## Screening of crystals that contain selenium by minimum direct gap

Goal: find among 11 crystals that contain selenium one with a minimum direct gap of 1.692 eV within 0.090 eV. Candidates are calculated one after another using HSE06 in VASP. Before these calculations, the geometries were relaxed with PBE. Candidates and their known mean atomic mass:

```
candidate	mean atomic mass (u)
NaYSe2 (R-3m)	67
Mg5Te3Se2 (R3m)	66
GeSe2 (I-42d)	77
Al2Au2TeSe3 (C2)	102
Na2Li2TeSe3 (P3m1)	53
Sb2Te2Se (Pm)	116
SnPb4Se5 (I4/mmm)	134
MgZnSe2 (Cmmm)	62
Sc2AlGaSe6 (R3)	66
CdHg3Se2S2 (P3m1)	117
Zn2Hg2TeSe2S (R3m)	106
```

Known trend for crystals that contain selenium: as mean atomic mass rises, minimum direct gap mostly falls. The choice of candidates follows this. Starting candidate: Mg5Te3Se2, with 2.575 eV. That is too high. Next comes a crystal with a higher mean atomic mass: GeSe2, at 77 u. It gives 2.600 eV. Unexpected: GeSe2 ends up further from the target. The mean atomic mass is not the whole story. The search continues. Since the value is too high, the next candidate should have a higher mean atomic mass. We take Al2Au2TeSe3 (102 u) and find 1.723 eV. This is the crystal the search was for. The search ends.